The share of Co replaced by Cu is sought at which the lattice parameter a of Co3S4 (Fd-3m) reaches 9.7408 Å, within 0.0080 Å. This is answered by calculations with SevenNet-0 in SevenNet. The runs are limited to 0, 33.3, 66.7, 83.3 and 100 %.

At 100 %, a first value of 9.7552 Å is obtained. Too high a value was returned by the first run. That run had been made at an extreme setting. For this reason the remaining candidates all lie on one side, and 83.3 % is taken next. The result is 9.7171 Å. Between 83.3 % and 100 %, no further settings are available. The target of 9.7408 Å falls between their results, but neither is within the tolerance. The closer value, 9.7552 Å, is given by 100 %. By a straight line between the two results, the target would be reached at about 94 %.